The biaxial strain in the (100) plane that gives In8Sb3As2P3 (Pm) a chosen volume per atom

The target is a volume per atom of 30.38 Å³ for In8Sb3As2P3 (Pm), within 0.09 Å³. The setting to vary is biaxial strain in the (100) plane. Each run uses SevenNet-0 in SevenNet 0.13.0. The settings at which a calculation may be performed are restricted to -3, -1.5, 0, +1.5 and +3 %.

The first result is 30.84 Å³. It comes from the run at 0 %.

So far the result was too high. It is known that stretching a crystal usually gives it more volume. That pointed to -1.5 % as the next setting. The run gave 30.38 Å³. The target is 30.38 Å³, and this is within the tolerance. We stop here.